## Strain along [0001] under uniaxial stress needed for a chosen volume per atom in CdZnS2 (P3m1)

This search finds the strain along [0001] under uniaxial stress for which the volume per atom of CdZnS2 (P3m1) equals 21.55 Å³ within 0.01 Å³. Calculations: LDA, SIESTA. Calculations exist for -3.6, -2.4, -1.2 and 0 % and for no other settings.

We start at −2.4 %. The result is 21.37 Å³. Because stretching a crystal usually gives it more volume, a result that is too low calls for a move toward 0 %. That run gives 21.55 Å³. The result meets the tolerance. We stop here.